### Screening crystals that contain silicon by minimum direct gap

The question is which of 12 crystals that contain silicon has a minimum direct gap of 4.530 eV, within 0.300 eV. The minimum direct gap is calculated with DD-r2SCANH in VASP, one candidate at a time. The structures used here come from an earlier relaxation with HSE06.

Below is the mean atomic mass of each candidate, known before the search.

```
candidate,structure,mean atomic mass (u)
SiGe6O8,F-43m,39.46
SiGe,zinc blende,50.36
MgSiO3,Cmcm,20.08
SrAu2SiS4,I222,79.74
SiS2,I-42d,30.74
ZnCu2SiS4,Pmn2_1,43.60
SiC,P6_3mc,20.05
SiO2,P3_221,20.03
Nb2Co2SiGe,P-4m2,67.40
SiPb6O8,F-43m,93.29
CaSiO3,cubic perovskite,23.23
Si3N4,P31c,20.04
```

Candidates are chosen with one trend in mind. In earlier results for crystals that contain silicon, those with a higher mean atomic mass mostly show a smaller minimum direct gap.

The first candidate is SiPb6O8. Its minimum direct gap comes out as 4.052 eV. The last result is too low. A lower mean atomic mass should help, so SrAu2SiS4 (79.74 u) is calculated. It gives 3.061 eV. The result for SrAu2SiS4 moved away from the target, against the rule of thumb. So the mean atomic mass is not all that counts. The search goes on. We need a higher result, so we take Nb2Co2SiGe, with a lower mean atomic mass of 67.40 u. The calculation gives 1.760 eV. Nb2Co2SiGe did not follow the tendency. Its result is further from the target. The mean atomic mass is not the whole story, and the search goes on. Since the value is below the target, ZnCu2SiS4 is chosen for its lower mean atomic mass (43.60 u). Result: 2.770 eV. The value falls short of the target. The search moves to a lower mean atomic mass. SiS2 has 30.74 u and gives 5.080 eV. From a straight line through the last two results, the mean atomic mass should be about 33.80 u. SiGe6O8, with 39.46 u, is the nearest one left. It gives 4.396 eV. The search is complete after six runs. This crystal meets the target.